# Target c-axis lattice thermal conductivity at 300 K for SiC (wurtzite): a search over strain along [0001] under uniaxial stress

Question: what strain along [0001] under uniaxial stress gives SiC (wurtzite) a c-axis lattice thermal conductivity at 300 K of 485.4 W/(m K), within 8.0 W/(m K)? The runs below use PBEsol as implemented in VASP. The settings I can compute are limited to -2.4, -1.2, 0, +1.2 and +2.4 %.

Run one, at 0 %: 439.9 W/(m K).
The value is below the target. To find the direction, I run a second point at -2.4 %, which gives 516.2 W/(m K).
A straight line through the last two runs reaches the target at about -1.4 %. The nearest available setting is -1.2 %, which gives 480.0 W/(m K).
This result lies within the tolerance of the target, and I stop after three runs.